**The band gap of crystals that contain silicon: locating a crystal with a wanted value**

The task is to find which of 13 crystals that contain silicon has a band gap of 1.1 eV, within 0.2 eV. For this, the band gap of one candidate after another is calculated with PBEsol, using GPAW with local orbitals. Before these calculations, the crystal structures had been relaxed with PBE.

For all candidates, the mean atomic mass is known in advance. It is given in the table below.

<table>
<tr><th>candidate</th><th>structure</th><th>mean atomic mass (u)</th></tr>
<tr><td>Si2GeC3</td><td>P6_3mc</td><td>27</td></tr>
<tr><td>Co3PtSi4</td><td>R3</td><td>61</td></tr>
<tr><td>SiGe2SnO8</td><td>P-1</td><td>35</td></tr>
<tr><td>Si3GePb2</td><td>P-6m2</td><td>95</td></tr>
<tr><td>Hf2SiGeO8</td><td>I-4</td><td>49</td></tr>
<tr><td>SiGe2SnO8</td><td>C2</td><td>35</td></tr>
<tr><td>ZrHfSiGeO8</td><td>I-4</td><td>42</td></tr>
<tr><td>HfIrSi2</td><td>Pmn2_1</td><td>107</td></tr>
<tr><td>Si2GeO6</td><td>C222</td><td>25</td></tr>
<tr><td>SiC</td><td>zinc blende</td><td>20</td></tr>
<tr><td>Au2SiP2</td><td>Cmcm</td><td>97</td></tr>
<tr><td>CoAuSi2</td><td>Pmn2_1</td><td>78</td></tr>
<tr><td>SiGe7Pb4</td><td>P3m1</td><td>114</td></tr>
</table>

Earlier results for crystals that contain silicon show that those with a higher mean atomic mass mostly have a smaller band gap. This is used to guide the choice of the next candidate.

First, SiGe7Pb4 is calculated, and a value of 0.0 eV is found.

A lower mean atomic mass should bring the value up, so Si3GePb2 is chosen, with 95 u. Its result is 0.0 eV.

The result lies below the target. For this reason Co3PtSi4 is taken next, as its mean atomic mass is lower (61 u). A value of 0.0 eV is obtained.

The value is too low. The next candidate is therefore SiGe2SnO8 (P-1), whose mean atomic mass of 35 u is lower, and 1.2 eV is found for it.

With this crystal the target is reached, so no further candidates need to be calculated.